## Screening crystals of space group C2 that contain oxygen for a target minimum direct gap

The goal is a minimum direct gap of 4.57 eV, with a tolerance of 0.10 eV. We go through 9 crystals of space group C2 that contain oxygen one at a time and calculate the minimum direct gap with PBEsol in SIESTA 5.4.2. The crystal structures come from a prior relaxation with r2SCAN.

The following table gives the mean atomic mass of the candidates, known before the search.

```
candidate  mean atomic mass (u)
LaScSi2O7                    32
B3AsO6                       20
Si2GeSnO8                    31
Ge4PbO9                      46
Si2GePbO8                    39
HfSi2GeO8                    36
KLiNb2O6                     33
Lu4S5O                       88
ZrSi2GeO8                    29
```

The choice follows a trend in earlier results for crystals of space group C2 that contain oxygen: where the mean atomic mass is higher, the minimum direct gap is mostly smaller.

A calculation on Ge4PbO9 opens the search and returns 3.78 eV. To bring the result up toward the target, we choose a lower mean atomic mass: LaScSi2O7 with 32 u, giving 4.77 eV. A straight line through the last two results puts the target at a mean atomic mass of about 35 u. Of the remaining candidates, HfSi2GeO8 comes nearest (36 u) and gives 4.58 eV. With this result, the crystal matches the target, and the search finishes.